Crystals that contain gallium: locating a crystal with a chosen volume per atom

Target: a volume per atom of 10.56 Å³, within 0.60 Å³. Candidates: 11 crystals that contain gallium. Method: optB88-vdW in CP2K, one candidate per run. The table lists the mean atomic mass of each candidate, which is already known.

| candidate | mean atomic mass (u) |
|---|---|
| Al3Ga2InSb6 (P3m1) | 89 |
| Ga5As4P (Imm2) | 68 |
| TaGa3 (I4/mmm) | 98 |
| AlGaInSb3 (P3m1) | 96 |
| GaAlSb2 (P-4m2) | 85 |
| Al5Ga2As6P (Cm) | 54 |
| GaInS3 (P6_3/mmc) | 56 |
| Ga2In3As5 (I-4m2) | 86 |
| NbGaS4 (R-3m) | 48 |
| GaBP2 (P-4m2) | 36 |
| Sc2GaB3N6 (Cm) | 23 |

In earlier results for crystals that contain gallium, a larger volume per atom mostly comes with a higher mean atomic mass. Candidates are chosen with this in mind.

First, Ga5As4P: the volume per atom is 23.45 Å³.

This is too high, so a crystal with a lower mean atomic mass is next: Sc2GaB3N6, with 23 u. It gives 10.30 Å³.

This crystal matches the target of 10.56 Å³. No further candidates are needed.